The task was to find a crystal with a formation energy of −0.5449 eV/atom, within 0.0500 eV/atom, among 11 crystals that contain molybdenum. Calculations used PBEsol in the unnamed plane-wave code, one crystal after another. We started from earlier results. The table gives the volume per atom for each candidate.

```
candidate	volume per atom (Å³)
VMoN (Imma)	11.0
MoSiGe (P4/nmm)	14.1
TiV2MoN4 (P3m1)	9.0
TiMo (CsCl type)	15.3
WMoSi4 (C2/m)	13.3
TaVMoP3 (P3m1)	14.2
NbMo3N4 (C2/m)	10.0
Nb3MoN4 (Pmm2)	10.3
CoRu3Mo3 (R3m)	13.8
Hf2TaMoSi4 (Pmm2)	16.1
RuMo2 (CdI2 type)	14.8
```

Among crystals that contain molybdenum, a larger volume per atom had mostly gone with a higher formation energy in earlier results. We used this to choose.

1. The search began with VMoN, which gave −0.7350 eV/atom.
2. The value fell short, so we moved to a larger volume per atom. WMoSi4, at 13.3 Å³, gave −0.5277 eV/atom.

That result lay within the tolerance. This was the crystal looked for, found after two runs.